Searching crystals that contain caesium for a wanted band gap

Suppose we need a band gap of 4.7 eV, within 0.1 eV, and have 9 crystals that contain caesium to choose from. Using GLLB-SC in GPAW, we calculate the band gap of one candidate after another. The crystal structures were relaxed beforehand with another method, r2SCAN.

We already have the mean atomic mass for all of them, as listed below.

| candidate | structure | mean atomic mass (u) |
|---|---|---|
| Cs2TeCl6 | Fm-3m | 67 |
| CsRbSiI5Br | Imm2 | 107 |
| CsO | Immm | 74 |
| Cs2S3 | Cmc2_1 | 72 |
| Cs2Te3 | Cmc2_1 | 130 |
| CsPbBrCl2 | P4/mmm | 98 |
| CsCdF3 | cubic perovskite | 60 |
| Cs2AgPCl6 | Fm-3m | 62 |
| Cs2PtC2 | P-3m1 | 97 |

We can use a trend from earlier results: in crystals that contain caesium, a higher mean atomic mass usually comes with a smaller band gap.

Starting with Cs2Te3, we get a band gap of 1.3 eV. This lies below the target. A crystal with a lower mean atomic mass comes next, namely CsO (74 u), and the result is 4.7 eV. This is the crystal we were looking for.